Among 15 crystals of space group P-43m, one with a volume per atom of 32.029 Å³ within 1.000 Å³ is sought. PBE calculations in GPAW, one candidate at a time. Known mean atomic mass of each candidate:

```
candidate    mean atomic mass (u)
GaCuSi                      53.78
Si3Ge4Pb                    72.75
NbTl6AsSe8                 126.62
HfTi3C4                     46.27
Zr3HfC4                     62.53
Zn4TeS3                     60.66
Cs4SnS4                     86.51
Y4Sb2Te3                   109.10
Zn4Se3S                     66.31
Y3ZnTlAs4                   92.91
Y3ZnTlP4                    73.37
ZrTi3Ni4Sn4                 78.70
Zn4TeSe3                    78.25
Hg4Te3S                    152.15
Ga4BiSb3                   106.64
```

Previous results for crystals of space group P-43m mostly pair a higher mean atomic mass with a larger volume per atom, and candidates are chosen accordingly.

For ZrTi3Ni4Sn4, the first candidate, volume per atom is 17.977 Å³.

Since the target is undershot, the next candidate is NbTl6AsSe8, whose mean atomic mass is higher at 126.62 u, and it returns 32.151 Å³.

Match found after two runs: this crystal meets 32.029 Å³ within tolerance.